Task: find the biaxial strain in the (0001) plane at which the electronic permittivity of Al2AsP (R3m) reaches 8.96, within 0.01. Calculations use PBEsol in VASP. Results can be obtained only for -1, -0.5, 0, +0.5 and +1 %.

First run, at +0.5 %: 8.93. Too low, and one point cannot show the trend. Second run at −0.5 %: 8.88. The last two points, joined by a straight line, hit the target near +1.10 %. Next run: +1 %. Result: 8.96. This falls within the tolerance, and the search is done.